# Target mean nearest-neighbour distance for BiSb3Te6 (R3m): search over biaxial strain in the (0001) plane

At which biaxial strain in the (0001) plane does the mean nearest-neighbour distance of BiSb3Te6 (R3m) come to 3.0415 Å, within 0.0010 Å? Calculations with PBE+D3(BJ) in VASP are used to answer this. Runs can be performed at -0.75, 0, +0.75 and +1.5 %, and at no other setting.

The first run, at 0 %, gives 3.0487 Å. It is known that stretching a crystal usually moves its atoms apart. As the value was too high, the search moved to -0.75 %, and the result was 3.0416 Å. This meets the target within the tolerance. In total, two runs were needed.